To find which of 16 single layers has an ionisation energy of 6.91 eV, within 0.10 eV, we run HSE06 calculations in VASP 6.6.1 on one candidate at a time. The crystal structures were relaxed beforehand with another method, PBE+D3(BJ).

Earlier calculations give the band gap of each candidate:

| candidate | band gap (eV) |
|---|---|
| WS3 | 1.68 |
| Al2SeS | 2.87 |
| Sb2TeSeS | 1.06 |
| MgZnCl4 | 6.15 |
| Bi3SbTe3Se3 | 0.92 |
| Cd2AsI | 1.07 |
| BiI3 | 3.31 |
| Al2Cu2Bi2S3Cl8 | 2.33 |
| HfSe2 | 1.20 |
| CdI2 | 3.44 |
| AlCl3 | 6.99 |
| WS2 | 2.43 |
| Bi2Se2S | 1.55 |
| Hg6Si2O7 | 3.27 |
| CdCl2 | 5.39 |
| CuI | 3.31 |

In earlier results for single layers, the ionisation energy mostly rises with the band gap, so a larger band gap points to a higher ionisation energy. This guides our choice.

Candidate one is CuI, and its ionisation energy is 5.60 eV. That is too low, so the next crystal should have a larger band gap: CdCl2, with 5.39 eV. It gives 8.95 eV. A straight line through the last two results puts the target at a band gap of about 4.12 eV. Of the crystals left, CdI2 (3.44 eV) comes nearest, and it gives 6.96 eV. So this is the crystal we wanted, found after three runs.